Our goal is a band gap of 2.44 eV for Mg2Cd4Se3S3 (P3m1), within 0.01 eV, and the setting we can change is the pressure. We find it by running GLLB-SC calculations in GPAW 26.7.0. The crystal structures used here were relaxed beforehand with a different method, r2SCAN. The settings available to us are limited to 0, 2, 4, 6 and 8 GPa, so the search has to stay within these values.

To start, we run the calculation at 0 GPa. It gives 2.18 eV. With 2 GPa, the next run gives 2.26 eV. We chose this setting because the first run, made at one end of the range, gave a value that was too low, which leaves only the settings on one side.

A linear estimate from the last two runs puts the target at about 6.5 GPa. The nearest setting we can use is 6 GPa, which gives 2.39 eV. A straight line through the last two runs reaches the target at about 7.5 GPa. The nearest setting available is 8 GPa, and it gives 2.44 eV. With 2.44 eV at 8 GPa, we have met the target of 2.44 eV. The search took four runs.